Al4SbAsP2 (Pmm2): finding the strain along [100] under uniaxial stress that gives a chosen minimum direct gap

At which strain along [100] under uniaxial stress does the minimum direct gap of Al4SbAsP2 (Pmm2) come to 0.823 eV, within 0.004 eV? I answered this with PBE calculations in GPAW. The settings are limited to 0, +0.5, +1 and +1.5 %, so any run has to use one of them.

My first run was at +0.5 %. It gave 0.798 eV. The value is too low, and one run alone does not show the direction. A second run at +1.5 % gave 0.848 eV. Following a straight line through the last two runs leads to about +1.00 %. The nearest available setting, +1 %, gave 0.825 eV. Since this lies within the tolerance, no further runs were needed. The search took three runs in total.

All runs mentioned so far are listed below in the order in which they were run.

```
strain (%)	minimum direct gap (eV)
0.5	0.798
1.5	0.848
1	0.825
```